**Band gap of Zr3Hf2O10 (I4/mmm) as a function of biaxial strain in the (001) plane**

Sought: the biaxial strain in the (001) plane that gives Zr3Hf2O10 (I4/mmm) a band gap of 3.29 eV ± 0.03 eV. Method: PBE. Program: Quantum ESPRESSO 7.5. Calculations are available only at 0, +1, +2 and +3 %.

Starting at 0 %, the value obtained is 3.40 eV. Run 1 was placed at a boundary setting and returned a value above the target. All remaining candidates lie on one side of it. The next run, at +2 %, returned 3.09 eV. A straight line through the last two results puts the target near +0.7 %. At +1 %, the nearest setting available, the value is 3.28 eV. This satisfies the tolerance for the target value 3.29 eV, and the search ends after three runs.